## Setting the biaxial strain in the (0001) plane for a target maximum zone-centre phonon frequency without LO shift in GaAlN2 (P3m1)

For GaAlN2 (P3m1), the goal is a maximum zone-centre phonon frequency without LO shift of 718.3 cm⁻¹, with a tolerance of 2.0 cm⁻¹. The setting to vary is the biaxial strain in the (0001) plane, and each run is a PBEsol calculation in VASP 6.6.1. The available runs cover -2, -1, 0, +1 and +2 % and nothing in between.

A first run at 0 % returns 699.6 cm⁻¹.

To see which way the value moves after a first result that is too low, we add a run at -1 % and obtain 708.3 cm⁻¹.

Treating the change between the last two runs as linear, we expect the target near -2.1 %. The run at -2 %, the nearest available, gives 717.6 cm⁻¹.

This result falls inside the tolerance, and the search stops here.